A screen of crystals that contain aluminium for a chosen minimum direct gap

The task was to find a crystal with a minimum direct gap of 0.47 eV, within 0.08 eV, among 13 crystals that contain aluminium. Calculations used rVV10 in the unnamed code, one crystal after another. The mean nearest-neighbour distance of every candidate was already known from earlier calculations. Here they are.

```json
[
  {"candidate": "AlGa2B2N5", "structure": "Imm2", "mean nearest-neighbour distance (Å)": 1.707},
  {"candidate": "GaAlP2", "structure": "P-4m2", "mean nearest-neighbour distance (Å)": 2.388},
  {"candidate": "Al2GaB3N6", "structure": "P-6m2", "mean nearest-neighbour distance (Å)": 1.678},
  {"candidate": "AlInP2", "structure": "Pmc2_1", "mean nearest-neighbour distance (Å)": 2.434},
  {"candidate": "AlB3As2N2", "structure": "Pmm2", "mean nearest-neighbour distance (Å)": 1.639},
  {"candidate": "AlN", "structure": "Fmm2", "mean nearest-neighbour distance (Å)": 1.816},
  {"candidate": "AlSnTe3", "structure": "P-31m", "mean nearest-neighbour distance (Å)": 2.833},
  {"candidate": "AlB2AsN2", "structure": "Cm", "mean nearest-neighbour distance (Å)": 1.618},
  {"candidate": "AlB2N3", "structure": "C2/m", "mean nearest-neighbour distance (Å)": 1.501},
  {"candidate": "MgAl2Se4", "structure": "R-3m", "mean nearest-neighbour distance (Å)": 2.428},
  {"candidate": "Li3AlGa2Se3S3", "structure": "Cm", "mean nearest-neighbour distance (Å)": 2.545},
  {"candidate": "AlSiTe3", "structure": "P-31m", "mean nearest-neighbour distance (Å)": 2.570},
  {"candidate": "AlIn3Se4", "structure": "P1", "mean nearest-neighbour distance (Å)": 2.596}
]
```

Earlier results for crystals that contain aluminium showed a pattern. Those with a larger mean nearest-neighbour distance mostly had a smaller minimum direct gap. This guided the choice. We started with AlB2N3. It gave 2.77 eV. The result was above the target. We chose AlSnTe3, whose mean nearest-neighbour distance was larger at 2.833 Å. It gave 0.42 eV. That was within the tolerance, so this crystal was the one sought. No more crystals were tried.